Which of 11 crystals that contain oxygen has a band gap of 1.22 eV, within 0.20 eV? We calculate the band gap for one candidate at a time, with r2SCAN-L in VASP 6.6.1.

Here is the mean nearest-neighbour distance of each candidate, as known from earlier calculations.

```
candidate          mean nearest-neighbour distance (Å)
SrLaTi2O6 (I-42m)                               2.0975
SnSiO4 (P6_3)                                   1.6681
SrCuO2 (P4/mmm)                                 2.1266
In2Ge2O7 (C2/m)                                 1.8238
WO3 (P4/ncc)                                    1.8387
CsAlC2O6 (R-3)                                  1.5265
CdO (rock salt)                                 2.3703
AlWO4 (Cmmm)                                    1.8969
RbAlC2O6 (R-3)                                  1.5083
GeO2 (P4_12_12)                                 1.7578
TaO (rock salt)                                 2.2447
```

The choice follows a trend from earlier results for crystals that contain oxygen: a larger mean nearest-neighbour distance mostly comes with a smaller band gap.

The first candidate is RbAlC2O6. Its band gap comes out as 4.88 eV. This is too high. So we pick a crystal with a larger mean nearest-neighbour distance: SrLaTi2O6, with 2.0975 Å. It gives 0.00 eV. The linear estimate gives a mean nearest-neighbour distance of about 1.9502 Å. Of the crystals left, AlWO4 lies nearest, at 1.8969 Å. We get 0.00 eV. The value falls short. We choose GeO2, whose mean nearest-neighbour distance of 1.7578 Å is smaller. The calculation yields 3.55 eV. A straight line through the two latest results points to a mean nearest-neighbour distance near 1.8491 Å. The remaining candidate closest to this is WO3 (1.8387 Å). The calculation yields 1.23 eV. So this crystal is the one we want. The search ends.